Adjusting biaxial strain in the (001) plane to reach a target minimum direct gap in MgSiN2 (Pna2_1)

The aim is to find the biaxial strain in the (001) plane that brings the minimum direct gap of MgSiN2 (Pna2_1) to 4.174 eV, to within 0.020 eV. Each run is a calculation with PBEsol+D3 in SIESTA. The crystal structures had been relaxed with PBE before these calculations. Calculations are available only at -0.8, 0, +0.8 and +1.6 %.

At 0 %, the first calculation gives 4.413 eV. This is above the target. One run does not show which way to go, so a second run is made at −0.8 %. It gives 4.504 eV.

The last two runs, joined by a straight line, point to about +2.10 %. The nearest setting on offer is +1.6 %. It gives 4.174 eV. The target is reached within the tolerance, and the search finishes here.